### Which of the films that contain sulfur has the wanted ionisation energy

This search goes through 14 films that contain sulfur to find one whose ionisation energy is 5.525 eV, within 0.090 eV. Candidates are run one at a time with HSE06@PBE in GPAW 26.7.0. We did not relax the structures with the same method: that step was done with PBE. The following table gives the band gap for each candidate, as obtained in earlier calculations.

| candidate | crystal structure | film | band gap (eV) |
|---|---|---|---|
| Cd5SeS4(11-20) | R3m | 6.3 Å | 2.51 |
| Zn4SeS3(10-10) | – | 13 Å, Se at the surface | 2.72 |
| Na4SnS4(001) | P-42_1c | 7.0 Å | 3.03 |
| Zn3SO2(100) | Imm2 | 5.2 Å | 3.29 |
| Si5Se2S8(110) | – | 10 Å, Se at the surface | 3.14 |
| SnPb2S3(110) | I4/mmm | 6.0 Å | 1.99 |
| WSBr(001) | F-43m | 5.0 Å | 1.09 |
| KLi2PS4(100) | I-42m | 16.3 Å | 3.48 |
| BaS2(010) | C2/c | 4.8 Å | 2.95 |
| Zn3Se2S(11-20) | P3m1 | 8.0 Å | 2.99 |
| Cd4Se3S(010) | Cm | 8.7 Å | 2.33 |
| Sr2SO(11-20) | R-3m | 4.0 Å | 3.22 |
| CdS(11-20) | – | 8 Å, S at the surface | 2.69 |
| Y2Se2S(11-20) | P-6m2 | 4.4 Å | 2.04 |

In earlier results for films that contain sulfur, the ionisation energy has mostly been higher where the band gap is larger, so the band gap serves as a guide for picking candidates.

The first candidate is BaS2(010), and its ionisation energy comes out as 5.876 eV. Too high, so we choose a smaller band gap. The next candidate is CdS(11-20) (2.69 eV), which gives 6.799 eV. The result for CdS(11-20) moved away from the target, against the rule of thumb, so the band gap is not all that counts. The search goes on. Since the value is too high, we pick SnPb2S3(110), whose band gap is smaller at 1.99 eV. The calculation gives 4.743 eV. Drawing a straight line through the last two results, we expect the target near a band gap of 2.26 eV. The closest remaining candidate is Cd4Se3S(010) at 2.33 eV, which gives 6.480 eV. The linear estimate from the last two results is a band gap of about 2.14 eV. We take Y2Se2S(11-20), the nearest candidate left with 2.04 eV, and obtain 5.500 eV. This is the crystal the search was looking for.